Searching among crystals that contain nitrogen for a crystal with a chosen density

This search looks among 10 crystals that contain nitrogen for a density of 3.575 g/cm³ within 0.300 g/cm³. Each candidate is calculated in turn with PET-OMat-S in UPET.

Known values of mean atomic mass for the candidates are collected below.

```
candidate   structure  mean atomic mass (u)
Hf4Mo3C3N4       I4mm                 78.13
Ti2TaC2N         I4mm                 52.45
HfTi2TaN4        P2/m                 63.90
Y2Al3GaN6          P1                 34.38
ZrHfTiAlN        Pmma                 71.71
Ta2Nb3N5           C2                 71.07
AlGa5P2N4          Cm                 41.13
Ga3As2N         I-4m2                 62.17
Al6AsN5          P31m                 25.57
AlInB6N8           Cm                 19.92
```

Among crystals that contain nitrogen, a higher mean atomic mass has mostly gone with a higher density in earlier results, and the choice here follows this.

1. The search begins with Hf4Mo3C3N4, which gives 11.439 g/cm³.
2. Too high. Next is Al6AsN5, whose mean atomic mass of 25.57 u is lower, with a result of 3.487 g/cm³.

Here the result is within the tolerance around the target 3.575 g/cm³, so this is the crystal sought.